Suppose we want the lattice parameter a of Cr (bcc) to be 2.8089 Å, give or take 0.0010 Å. What pressure is needed? Calculations with r2SCAN, using VASP, will tell us. We are limited to a fixed set of settings here, namely 0, 3, 6 and 9 GPa, so no other values can be chosen.

The first run, at 0 GPa, gives 2.8189 Å. So far the value is too high. Since pressure usually shortens the lattice parameters, the next setting to try is 3 GPa, which gives 2.8092 Å. That falls within the tolerance, and the search is complete.